We look for the share of S replaced by Se that brings the density of ZnS (zinc blende) to 4.614 g/cm³, with a tolerance of 0.050 g/cm³. The calculations use PET-OMat-S as implemented in UPET. Runs are only possible at the following settings: 0, 25, 50, 75 and 100 %.

Our first run is at 25 % and gives 4.312 g/cm³. The value is below the target. One run alone cannot tell us the direction, so we try 75 % next and obtain 4.844 g/cm³. From a linear estimate based on the last two runs, the target lies at about 53 %. Running at 50 %, the nearest available setting, yields 4.590 g/cm³. This is close enough to the target of 4.614 g/cm³, within the tolerance, and the search ends after three runs.